**Which biaxial strain in its plane yields the wanted ionisation energy for PtSnS4 (single layer)**

The ionisation energy of PtSnS4 (single layer) should come to 6.936 eV, within 0.006 eV. The biaxial strain in its plane that achieves this is sought with HSE06 in VASP. Geometries were taken from PBE relaxations done before these calculations. Runs are possible only at 0, +0.5, +1 and +2 %.

A first calculation at 0 % returns 6.814 eV. Already at an end of the range, the first run gave a value that is too low. That leaves settings on one side only. Next is +0.5 %, which gives 6.845 eV.

The last two results, joined by a straight line, point to about +1.97 %. At +2 %, the closest setting, the value is 6.932 eV. Here the search ends, since the result is within the tolerance.

The table gives every run, in order of execution.

| strain (%) | ionisation energy (eV) |
|---|---|
| 0 | 6.814 |
| 0.5 | 6.845 |
| 2 | 6.932 |